The aim is to find, among 15 crystals that contain magnesium, a crystal whose band gap is 0.974 eV within 0.200 eV. We use MS2 in VASP and calculate one candidate at a time.

From earlier calculations, the candidates have the following mean nearest-neighbour distances.

\begin{tabular}{lrr}
\hline
candidate & structure & mean nearest-neighbour distance (Å) \\
\hline
Mg4HfTiO8 & P222\_1 & 1.9773 \\
Mg2TlCd & F-43m & 3.1000 \\
Mg4HfTiS8 & P222\_1 & 2.4435 \\
MgHgSe2 & P-4m2 & 2.5945 \\
Mg5CdO6 & C2/m & 2.1039 \\
MgWN2 & P6\_3/mmc & 2.1254 \\
Mg2SiO4 & spinel & 1.7778 \\
Mg5PbSe3S3 & Cm & 2.4996 \\
MgTe & NiAs type & 2.9579 \\
Li6MgI8 & Fm-3m & 2.9497 \\
NaNdMgHg & F-43m & 3.2608 \\
NaMgSb & P4/nmm & 2.9706 \\
Mg3SnTe2Se2 & Pmmm & 2.8609 \\
Mg3CdTe2Se2 & Pmmm & 2.8455 \\
MgGaInO4 & R3m & 1.9785 \\
\hline
\end{tabular}

Earlier results for crystals that contain magnesium show that those with a larger mean nearest-neighbour distance mostly have a smaller band gap. This guides the choice of candidates.

First we calculate Mg5PbSe3S3 and obtain 2.415 eV.

The result is above the target. Next is Mg3SnTe2Se2, with a larger mean nearest-neighbour distance of 2.8609 Å, which gives 0.000 eV.

A straight line through the last two results puts the target at a mean nearest-neighbour distance of about 2.7152 Å. Of the crystals left, MgHgSe2 comes nearest, at 2.5945 Å, and gives 0.938 eV.

So this is the crystal that matches the target of 0.974 eV, and the search ends.